# Screening aluminium vacancies by defect formation energy

The task is to find which of 9 aluminium vacancies has a defect formation energy of 1.847 eV, within 0.300 eV. We calculate the defect formation energy for one candidate at a time with PET-OMat-S in UPET.

From earlier calculations we already know the outward shift of the neighbours of every candidate. The values are collected here:

| candidate | crystal structure | defect | mean outward shift of neighbours (Å) |
|---|---|---|---|
| AlGaIn2N4 | I-4 | Al vacancy, cell of 31 atoms | 0.32 |
| Sc2Al3In3N8 | Cmm2 | Al vacancy (site 2 of 2), cell of 31 atoms | 0.48 |
| AlGaIn2As4 | R3m | Al vacancy, cell of 31 atoms | -0.11 |
| Al3Ga2InN6 | Cm | Al vacancy (site 2 of 3), cell of 23 atoms | 0.21 |
| AlGaInP3 | P3m1 | Al vacancy (site 2 of 2), cell of 35 atoms | -0.01 |
| Al4InN5 | R-3m | Al vacancy (site 2 of 2), cell of 39 atoms | 0.09 |
| AlGa2N3 | Imm2 | Al vacancy, cell of 29 atoms | 0.23 |
| ZrAl3 | I4/mmm | Al vacancy (site 3 of 3), cell of 31 atoms | -0.02 |
| YAlInN3 | P3m1 | Al vacancy, cell of 23 atoms | 0.17 |

Within aluminium vacancies, earlier results link the two properties. Crystals with a larger outward shift of the neighbours mostly have a higher defect formation energy, and we pick the next candidate with this in mind.

We start with the Al vacancy in AlGa2N3, which gives 9.187 eV.

We are above the target. The next crystal, the Al vacancy in ZrAl3, has a smaller outward shift of the neighbours (-0.02 Å) and gives 0.892 eV.

The last two results give a linear estimate of about 0.01 Å for the outward shift of the neighbours. Of the crystals still left, the Al vacancy in AlGaInP3 is closest at -0.01 Å. Its result is 4.761 eV.

After three runs, the search ends without a match. Going by the results so far and the rule we used to choose candidates, the crystal we want should have an outward shift of the neighbours between -0.02 Å and -0.01 Å, but none of the untried candidates falls in that range. The closest result was the one for the Al vacancy in ZrAl3, at 0.892 eV.